A value of the pressure is sought for which InAgSO (P3m1) has a volume per atom of 19.653 Å³, within 0.050 Å³. The volume per atom is calculated with PET-OMat-S using UPET. Only the settings 0, 1, 2 and 4 GPa can be used for runs.

A first calculation is made at 0 GPa, with the result 20.220 Å³. Because pressure lowers the volume per atom, a value that is too high indicates on which side the search should continue. Accordingly, 2 GPa is tried next, and 19.665 Å³ is obtained. The target of 19.653 Å³ is thus reached within the tolerance, and the search ends here.